Calculations with PBEsol in the unnamed plane-wave code were used to find the pressure giving Hf2TiO6 (P-3m1) a mean nearest-neighbour distance of 2.083 Å, within 0.002 Å. Only the settings 0, 5, 10, 15 and 20 GPa were available for the runs.

A first run at 0 GPa gave 2.105 Å. The next setting, 5 GPa, was chosen on the side indicated by the fact that pressure usually brings the atoms closer together, as the value so far was too high. It gave 2.093 Å.

A straight line through the last two runs reached the target at about 9.2 GPa. The nearest setting available, 10 GPa, gave 2.082 Å. The value lay within the tolerance, which ended the search.